## CdZnS2 (P3m1): setting the band gap by strain along [0001] under uniaxial stress

The question is which strain along [0001] under uniaxial stress brings the band gap of CdZnS2 (P3m1) to 1.59 eV, within 0.01 eV. Calculations with LDA in SIESTA answer it. Runs are possible only at -3.6, -2.4, -1.2 and 0 %.

Run one is at 0 %. It gives 1.48 eV. The first setting lay at the edge of the range. The resulting value was too low. The search could only continue in one direction. It continued with -1.2 %. The value there is 1.54 eV.

A straight line through the last two results points to roughly -2.2 %. The next run uses -2.4 %, the nearest setting. It yields 1.59 eV. The value falls inside the tolerance. The search took three runs in all.